Which of the 12 crystals that contain germanium reaches a formation energy of -0.25 eV/atom, within 0.03 eV/atom? To answer this, PBE calculations in Quantum ESPRESSO are run for one candidate at a time.

Earlier calculations give the volume per atom of each candidate, as listed below.

| candidate | structure | volume per atom (Å³) |
|---|---|---|
| SiGe3 | P3m1 | 22.900 |
| Li2Be2GeS | P4mm | 13.928 |
| Pd2SiGe | P2_1/m | 15.828 |
| Si3Ge2C | P3m1 | 17.864 |
| In2AgGe2 | I4_1/amd | 23.807 |
| Ge2SnS3 | I4/mmm | 21.923 |
| Ge3Sn3As8 | R3 | 26.102 |
| ZrSi4GeN8 | I-4 | 10.995 |
| Ta2NbGe6 | C222 | 16.385 |
| GeSnPbC | Pmm2 | 24.490 |
| PdSiGe | P4/nmm | 16.733 |
| TiMoSiGe | P3m1 | 15.602 |

For crystals that contain germanium, earlier results point to a link: a larger volume per atom usually comes with a higher formation energy. The search uses this as a guide.

1. A first calculation, for TiMoSiGe, yields a formation energy of -0.30 eV/atom.
2. The value lies below the target, so the search turns to a larger volume per atom and takes Ta2NbGe6, at 16.385 Å³. This gives -0.26 eV/atom.

With this result, the crystal sought has been found.